**Matching a target electron affinity among films that contain oxygen**

Here we search 13 films that contain oxygen for an electron affinity of 3.531 eV, to within 0.200 eV. Each candidate is calculated in turn with HSE06, using VASP. The geometries come from an earlier relaxation with PBE.

Earlier calculations already give the band gap of each candidate:

| candidate | crystal structure | film | band gap (eV) |
|---|---|---|---|
| PbAs2O6(11-20) | P-31m | 5.0 Å | 4.889 |
| TiSnPb2O6(100) | I4/m | 11.4 Å | 3.126 |
| Ge2N2O(010) | Cmc2_1 | 11.7 Å | 3.043 |
| PbSb2O6(11-20) | P-31m | 5.4 Å | 3.918 |
| Ge2Sn3O10(001) | – | 8 Å, Ge at the surface | 1.970 |
| VAlO4(100) | I-4m2 | 7.4 Å | 2.734 |
| Si4SeO7(010) | – | 9 Å, Se at the surface | 1.731 |
| Cu3AgO2(0001) | R-3m | 9.2 Å | 2.099 |
| Si2Sn3O10(001) | – | 8 Å, Si at the surface | 1.903 |
| Cu2O(111) | Pn-3m | 7.5 Å | 1.897 |
| AlHO2(110) | Pnma | 6.9 Å | 4.789 |
| LaCuSO(11-20) | P-6m2 | 6.0 Å | 2.780 |
| MgZnO2(11-20) | R-3m | 6.1 Å | 2.510 |

Earlier results for films that contain oxygen show that those with a larger band gap mostly have a smaller electron affinity, which helps guide the choice. First up is Si4SeO7(010), which gives 4.589 eV. Too high, so the next pick has a larger band gap. That is MgZnO2(11-20), at 2.510 eV, and it comes out at 3.405 eV. The candidate MgZnO2(11-20) meets the target with 3.405 eV, after two runs.